For 15 point defects in crystals that contain aluminium, a substitution energy of 0.91 eV is sought, within 0.10 eV. One candidate at a time is calculated, using r2SCAN in the unnamed plane-wave code.

Earlier calculations give the following values of distance to the site's neighbours for the candidates.

| candidate | crystal structure | defect | mean distance to neighbours (Å) |
|---|---|---|---|
| AlIn5N6 | P3m1 | C-doped, cell of 36 atoms | 2.1575 |
| Al2Ga5Sb7 | Imm2 | In-doped, cell of 28 atoms | 2.8024 |
| ThAl2Au2 | P4/nmm | Ag-doped, cell of 30 atoms | 2.5807 |
| Al2Ga2InSb5 | R3m | Sn-doped, cell of 40 atoms | 2.6426 |
| ScAl2 | cubic Laves | Hf-doped, cell of 24 atoms | 3.1441 |
| AlGaO3 | R3c | Pb-doped, cell of 40 atoms | 2.2429 |
| AlAgTe2 | I-42d | Ga-doped, cell of 32 atoms | 2.6428 |
| Al3In | I4/mmm | Pb-doped, cell of 32 atoms | 3.1128 |
| AlIn3N4 | P-43m | Fe-doped, cell of 32 atoms | 1.9854 |
| AlIr | CsCl type | Au-doped, cell of 32 atoms | 2.6301 |
| Al2GaInP4 | R3m | Cd-doped, cell of 32 atoms | 2.5129 |
| Al5Mo | R-3c | Cd-doped, cell of 36 atoms | 2.8359 |
| Sc4AlN5 | I4/m | S-doped, cell of 30 atoms | 2.4182 |
| Zn2AlCuTe4 | I-42m | In-doped, cell of 40 atoms | 2.7962 |
| ZrAl3 | I4/mmm | Ta-doped, cell of 32 atoms | 2.8630 |

It has been found for point defects in crystals that contain aluminium that, where the distance to the site's neighbours is larger, the substitution energy is mostly lower. This guides the search.

For Pb-doped AlGaO3, taken first, a substitution energy of 8.66 eV is found. The value is too high. The next candidate, Pb-doped Al3In, has a larger distance to the site's neighbours (3.1128 Å). For it, 0.94 eV is obtained. This crystal meets the requirement. The search is finished after two runs.